The question is which of 13 crystals of space group C222 that contain oxygen reaches a mean nearest-neighbour distance of 1.9764 Å, within 0.0100 Å. Candidates are calculated one after another using r2SCAN in the unnamed code. The table gives the mean atomic mass of each candidate, known in advance.

| candidate | mean atomic mass (u) |
|---|---|
| Zr3TiO8 | 37 |
| Zr2TiO6 | 36 |
| HfSi3O8 | 33 |
| HfSi2O6 | 37 |
| TiSi2O6 | 22 |
| ZrHfTi2O8 | 41 |
| Zr3GeO8 | 40 |
| TiC2O6 | 19 |
| ZrSi2O6 | 27 |
| ZrTi3O8 | 30 |
| Si2GeO6 | 25 |
| ZrHfSi2O8 | 38 |
| HfTi3O8 | 38 |

Among crystals of space group C222 that contain oxygen, a higher mean atomic mass has mostly gone with a larger mean nearest-neighbour distance in earlier results, so that guides which candidate to try.

The first candidate is Si2GeO6. Its mean nearest-neighbour distance comes out as 1.6218 Å.

That is below the target, so the next candidate should have a higher mean atomic mass: ZrHfSi2O8, whose mean atomic mass is 38 u. It gives 1.8260 Å.

To raise the result, the next crystal has a higher mean atomic mass: ZrHfTi2O8, at 41 u. Its calculation gives 1.9824 Å.

Found after three runs: this crystal is within the tolerance of the target value.